For CaSn3Se4 (Pm-3m), the share of Se replaced by S is sought at which the mean nearest-neighbour distance equals 2.94 Å, with a tolerance of 0.01 Å. The values are obtained from calculations with PBEsol in the unnamed code. The set of permitted settings comprises 0, 25, 50, 75 and 100 % and nothing beyond these.

A first calculation is carried out at 75 % and returns 2.89 Å. The value falls short of the target, but one run gives no indication of the direction to take. A second run at 100 % gives 2.86 Å. According to a linear estimate from the last two runs, the target lies at about 33 %. The calculation is carried out at 25 %, the nearest available setting, and produces 2.94 Å. The value falls within the accepted tolerance, which brings the search to an end after three runs.

The runs described above are listed in the following table in the order in which they were carried out.

| share replaced (%) | mean nearest-neighbour distance (Å) |
|---|---|
| 75 | 2.89 |
| 100 | 2.86 |
| 25 | 2.94 |